Setting the volume per atom of YAlO3 (Imma) through the biaxial strain in the (001) plane

The volume per atom of YAlO3 (Imma) is to be brought to 9.948 Å³, within 0.030 Å³. The required biaxial strain in the (001) plane is found by runs with PBEsol, done in VASP. The runs are limited to -2, -1, 0, +1 and +2 %.

A first run at −2 % gives 9.784 Å³.

−1 % is chosen next. The reason is that the current value is too low and stretching a crystal usually gives it more volume. The run at −1 % gives 9.930 Å³. The target of 9.948 Å³ is therefore reached within the tolerance. The search stops here.